## The biaxial strain in the (001) plane at which Ge2N2O (Cmc2_1) reaches the wanted band gap

The question was at which biaxial strain in the (001) plane the band gap of Ge2N2O (Cmc2_1) reaches 2.11 eV, to within 0.02 eV. I've tried to answer it with PBE calculations in CP2K. The set-up only allows runs at 0, +1, +2 and +3 %, so I can't check any intermediate values.

The first run, at 0 %, gave 2.57 eV. The first run used a setting at one end of the range, and its result was too high. That leaves only the settings on one side, so I tried +2 % next, which gave 2.30 eV. A linear estimate from the last two points puts the target at roughly +3.4 %, so the next run was at +3 %, the closest available setting, giving 2.10 eV. That falls within the tolerance, so no further runs were needed.